# Minimum direct gap among crystals of space group P-3m1

Which of 12 crystals of space group P-3m1 has a minimum direct gap of 1.9 eV, within 0.1 eV? The minimum direct gap is calculated for one candidate at a time, with rev-vdW-DF2 in CP2K. Each candidate has a known volume per atom from earlier calculations. See the table.

```
candidate  volume per atom (Å³)
ZrHf2Se6                   25.4
Cs2PtF6                    19.0
Ba2Bi2Se5                  32.8
CdPb2SeS2                  25.9
Rb2PtF6                    16.5
Sc2AlN3                    10.4
CaMg2Sb2                   29.1
Sc2Ge2Se5                  23.8
PbBi4Te7                   35.8
K2PtF6                     15.0
HfSn3S8                    23.0
Na2PtF6                    12.8
```

Earlier results for crystals of space group P-3m1 show that a larger volume per atom mostly goes with a smaller minimum direct gap. We use this to choose.

1. CaMg2Sb2 is calculated first. Its minimum direct gap is 1.3 eV.
2. The value is too low. A smaller volume per atom should help, so we try HfSn3S8 (23.0 Å³). It gives 0.3 eV.
3. This is further from the target, not closer. So the volume per atom is not the only factor. We go on with the search after HfSn3S8. Since the value falls short of the target, I took Sc2AlN3, whose volume per atom is smaller at 10.4 Å³. The result was 1.8 eV.

This crystal fits. The search stops here.